## A search over crystals that contain yttrium for a given effective hole mass

Among 8 crystals that contain yttrium, I looked for one with an effective hole mass of 0.274 mₑ to within 0.010 mₑ. The calculations were done with PBE in CP2K, one candidate at a time. I should mention that the geometries were relaxed with LDA before these calculations were done. For reference, these are the minimum direct gaps of the candidates, known from earlier calculations:

```
candidate  structure  minimum direct gap (eV)
YSc3In2N6       C2/m                     0.64
LuYAl2O6       I-42m                     3.84
YSc2In2N5        R3m                     1.09
YGaBiN3         P3m1                     0.56
Y3GaInN5         R3m                     1.55
YScAlN3         Imm2                     1.02
YAlGaN3         P3m1                     1.46
YScGaN3         P3m1                     1.75
```

Earlier results for crystals that contain yttrium show that those with a larger minimum direct gap mostly have a larger effective hole mass, so I used that to guide the choice. First came YAlGaN3. Its effective hole mass came out at 0.574 mₑ. Too high, so the search moved to a smaller minimum direct gap. The next candidate, YSc3In2N6 with 0.64 eV, gave 0.524 mₑ. The value is too high, so the next choice was YGaBiN3, whose minimum direct gap is smaller at 0.56 eV. It came out at 0.277 mₑ. That matches the target of 0.274 mₑ within the tolerance, so this is the crystal I was looking for. It took three runs to find it.